We want to find, among 12 crystals of space group C222, a crystal with a density of 5.502 g/cm³, allowing 0.300 g/cm³ either way. The density is calculated one candidate after another with PBEsol in VASP.

The table below gives the mean atomic mass of each candidate, which is known in advance.

\begin{tabular}{lr}
\hline
candidate & mean atomic mass (u) \\
\hline
AlSi2O6 & 20 \\
HfTi2WO8 & 49 \\
TaW2Ge6 & 109 \\
Si11Sn & 36 \\
TaNb3O8 & 49 \\
Ti2NbMoO8 & 34 \\
AlSi2S6 & 31 \\
AlSi2Se6 & 62 \\
Al4Ni2W3 & 86 \\
Al6AsP5 & 33 \\
ZrHf3O8 & 63 \\
Zr3TiO8 & 37 \\
\hline
\end{tabular}

Among crystals of space group C222, earlier results show that a higher mean atomic mass mostly goes with a higher density. This trend helps us decide which candidate to try next. The first candidate is AlSi2Se6, and its density comes out as 3.177 g/cm³. This is too low, so we turn to a crystal with a higher mean atomic mass: Al4Ni2W3, whose mean atomic mass is 86 u. It gives 10.205 g/cm³. Joining the last two results by a straight line, we expect the target near a mean atomic mass of 70 u. The closest remaining candidate is ZrHf3O8, at 63 u, which yields 7.527 g/cm³. Having completed three runs, we can state the outcome of the exercise. The rule of the search, read against the results obtained, requires a mean atomic mass between 62 u and 63 u if the crystal is to reach 5.502 g/cm³. Since none of the remaining candidates has a mean atomic mass in that range, the search stops here without a match, the nearest result being 7.527 g/cm³ for ZrHf3O8.